Determination of the pressure that yields a prescribed mean nearest-neighbour distance in HfWTe4 (P3m1)

A sequence of runs with rev-vdW-DF2 in VASP is carried out to identify the pressure at which the mean nearest-neighbour distance of HfWTe4 (P3m1) equals 2.7966 Å within 0.0020 Å. The settings considered here are restricted to 0, 2, 4 and 6 GPa.

The search is begun at 6 GPa, where 2.7730 Å is found. It is known that pressure usually brings the atoms closer together. With the current value too low, the calculation was therefore repeated at 2 GPa, which yielded 2.7965 Å. This lies within the tolerance, and the search was concluded after two runs.